**Crystals with the wurtzite structure: locating a target basal-plane lattice thermal conductivity at 300 K**

This entry seeks, among 11 crystals with the wurtzite structure, one with a basal-plane lattice thermal conductivity at 300 K of 19.0 W/(m K), within 2.0 W/(m K). The basal-plane lattice thermal conductivity at 300 K is calculated for one candidate at a time with PBEsol in GPAW. Below, the Debye temperature of each candidate is given as found in earlier calculations.

| candidate | elastic Debye temperature (K) |
|---|---|
| InP | 293.51 |
| CdTe | 160.23 |
| ZnO | 390.13 |
| MgSe | 237.07 |
| CdS | 218.65 |
| BeTe | 329.31 |
| ZnSe | 271.08 |
| GeC | 728.56 |
| ZnTe | 223.72 |
| MgS | 346.17 |
| CdSe | 182.33 |

Among crystals with the wurtzite structure, a higher Debye temperature has mostly gone with a higher basal-plane lattice thermal conductivity at 300 K in earlier results, and the search uses this to choose.

1. For InP, the first candidate, the calculation gives 58.6 W/(m K).
2. Too high a value calls for a lower Debye temperature. The candidate CdS, with 218.65 K, is calculated next and gives 13.7 W/(m K).
3. A straight line through the last two results puts the target at a Debye temperature of about 227.49 K. Of the remaining candidates, ZnTe comes nearest (223.72 K) and gives 18.2 W/(m K).

Here the crystal that was looked for is found, and no further candidates are needed.